Calculations with PBEsol in VASP were used to establish the biaxial strain in the (11-20) plane at which FeNiTe2 (P-3m1) attained a density of 9.208 g/cm³, with a tolerance of 0.020 g/cm³. The grid of settings comprised -3.6, -2.4, -1.2 and 0 % only.

A first calculation was made at 0 % and gave 8.958 g/cm³. The run so far had given a value that was too low. The next setting, −2.4 %, was taken on the side indicated because stretching a crystal usually lowers its density. It yielded 9.204 g/cm³. This agreed with the target of 9.208 g/cm³ within the tolerance, and no more runs were needed after two runs.